To find at which biaxial strain in the (0001) plane the density of ThNi5 (P6/mmm) comes to 10.22 g/cm³, within 0.02 g/cm³, we ran calculations with MACE-MPA-0 in MACE. Only the settings -0.75, 0, +0.75 and +1.5 % can be used for the calculations.

We start at +1.5 %, which gives 10.13 g/cm³.

The value so far is too low. Since stretching a crystal usually lowers its density, the next run moves to 0 %, which gives 10.33 g/cm³.

The straight line through the last two points crosses the target at about +0.82 %. Running at +0.75 %, the closest available setting, gives 10.23 g/cm³.

This is within the tolerance, so the search ends here after three runs.